The search looks among 9 crystals that contain tungsten for one with a formation energy of -0.32 eV/atom, to within 0.02 eV/atom. Candidates are calculated one after the other with optB88-vdW in VASP. The mean atomic mass of each candidate is already known and is listed below:

<table>
<tr><th>candidate</th><th>mean atomic mass (u)</th></tr>
<tr><td>WMo (CsCl type)</td><td>139.9</td></tr>
<tr><td>ReW7 (C2/m)</td><td>184.1</td></tr>
<tr><td>IrW (Pmma)</td><td>188.0</td></tr>
<tr><td>TiTaW2 (Pmmm)</td><td>149.1</td></tr>
<tr><td>WMoN2 (P6_3/mmc)</td><td>77.0</td></tr>
<tr><td>WMoN (I4_1md)</td><td>97.9</td></tr>
<tr><td>V2W2CN3 (Pmm2)</td><td>65.4</td></tr>
<tr><td>Al2W5Mo (P-4m2)</td><td>133.6</td></tr>
<tr><td>W7Mo (C2/m)</td><td>172.9</td></tr>
</table>

The choice is guided by a trend seen in earlier results for crystals that contain tungsten: those with a higher mean atomic mass mostly show a higher formation energy.

The first candidate is W7Mo, with a formation energy of 0.00 eV/atom.

To bring the value down, a crystal with a lower mean atomic mass is chosen: WMoN, at 97.9 u. It gives -0.31 eV/atom.

The result for WMoN, -0.31 eV/atom, meets the target, ending the search after two runs.